A target shear modulus among crystals of space group P4/mmm

Out of 13 crystals of space group P4/mmm, one with a shear modulus of 89.9 GPa is sought, within 3.0 GPa. Each candidate is calculated in turn with PBEsol in VASP 6.6.1. For each candidate, the mean nearest-neighbour distance is already known from previous calculations. The table lists these values.

| candidate | mean nearest-neighbour distance (Å) |
|---|---|
| SrPdO2 | 2.17 |
| Nb2Cu | 2.57 |
| TiTa2Ru3 | 2.68 |
| SrTi2SnO6 | 2.11 |
| Sr2TiPbO6 | 2.14 |
| Al2NiPt | 2.53 |
| Ba2TeS | 3.34 |
| Na2HCl | 2.68 |
| ZrHfPb2O6 | 2.23 |
| HfTiPC | 2.34 |
| CsScBrCl2 | 2.78 |
| Ta3Mo | 2.81 |
| CuPbO2 | 2.12 |

The search relies on a trend seen in earlier results for crystals of space group P4/mmm. Those with a larger mean nearest-neighbour distance mostly have a lower shear modulus.

The search starts with CsScBrCl2, which gives 19.9 GPa. That is too low, so the next candidate has a smaller mean nearest-neighbour distance: SrTi2SnO6, with 2.11 Å. It gives 104.1 GPa. A straight line through the last two results reaches the target at a mean nearest-neighbour distance near 2.22 Å. Next is ZrHfPb2O6, closest at 2.23 Å, which gives 87.5 GPa. This crystal meets the target, which ends the search after three runs.